Our question: at what strain along [110] under uniaxial stress does the volume per atom of LaIn3 (Cu3Au type) reach 27.020 Å³, within 0.030 Å³? We answer it with PBE+D3(BJ) calculations in Quantum ESPRESSO. Runs are possible at 0, +1.5, +3 and +4.5 %, and at no other setting.

First try: 0 %. This gives 26.427 Å³. So far the value is too low. Since stretching a crystal usually gives it more volume, the search moves to +1.5 %. That run gives 26.637 Å³.

A linear estimate from the last two runs puts the target near +4.2 %. We take the closest setting we have, +4.5 %. The result is 27.002 Å³. That meets the tolerance. No further runs are needed.